The hunt through crystals of space group C2/m for a given density

Among 13 crystals of space group C2/m, we look for one whose density is 5.190 g/cm³, give or take 0.200 g/cm³, using PBE in VASP to calculate one candidate after another. We already have the mean atomic mass of each crystal, as listed here.

```
candidate   mean atomic mass (u)
SiGe3O8                     31.2
InCu7O4                     52.0
Al5InN6                     27.8
HfTi3S2O6                   40.2
Mn4AlGaP4                   44.0
Pd3BiSbSe2                 115.4
Ni3Cu5Pt2                   88.4
Nb3Mo4                      94.6
Pt2MoSnS8                   71.8
Sc3AlN4                     27.2
Sr2HfTaO6                   63.1
CuInS2                      60.6
Sc6AlN7                     28.2
```

Among crystals of space group C2/m, a higher mean atomic mass has mostly gone with a higher density in earlier results, and the search uses this to pick candidates.

For Nb3Mo4, the first candidate, the result is 9.420 g/cm³.

The value is above the target, so the next choice is HfTi3S2O6, with a lower mean atomic mass of 40.2 u, and it gives 5.118 g/cm³.

This is the crystal the search was looking for, found after two runs.